# The density of HgTe (zinc blende) as a function of strain along [111] under uniaxial stress

Using HSE06 in VASP 6.6.1, we search for the strain along [111] under uniaxial stress that gives HgTe (zinc blende) a density of 7.621 g/cm³, within a tolerance of 0.005 g/cm³. Calculations can be done at -1, 0, +1 and +2 % and at no other settings.

We start at -1 % and get 7.721 g/cm³. We are too high at the moment. Recall that stretching a crystal usually lowers its density. Following that, we try 0 % next, which gives 7.692 g/cm³. A straight line through the last two runs reaches the target at about +2.4 %. The nearest available setting is +2 %, and it gives 7.619 g/cm³. This lands close enough to 7.621 g/cm³, and we stop.